Calculations with PBEsol, run in VASP 6.6.1, are used to find the pressure that gives Lu (hcp) a Poisson's ratio of 0.222 within 0.001. Only the settings 0, 0.5, 1 and 1.5 GPa are available for runs.

A first run is made at 0 GPa. It gives 0.216. Since the first run was made at an extreme setting and returned a value that was too low, the search can continue in one direction only. The next run used 0.5 GPa and gave 0.219. Drawing a straight line through the last two results places the target at about 1.00 GPa. The run is made at 1 GPa, the nearest setting, and gives 0.222. The target is 0.222, and this result falls within the tolerance. The search ends after three runs.